This search asks which pressure gives H4SeCN2 (P2_12_12) a minimum direct gap of 2.53 eV, with a tolerance of 0.02 eV. The answer comes from a series of calculations with rVV10 in VASP 6.6.1. Only 0, 1, 2 and 3 GPa are available as settings for the runs, and any answer must be chosen from among them.

Our first calculation, at 3 GPa, yields 2.47 eV.

Since the first run sat at the edge of the available settings and its value was too low, all remaining candidates lie on one side. Of these, 2 GPa comes next, and it gives 2.57 eV.

Since 2 GPa and 3 GPa are neighbours and the target 2.53 eV lies between their results, there is nothing left to try, and neither result is close enough. The best we can offer is 2 GPa, with 2.57 eV. A straight line through the two results reaches the target at roughly 2.4 GPa.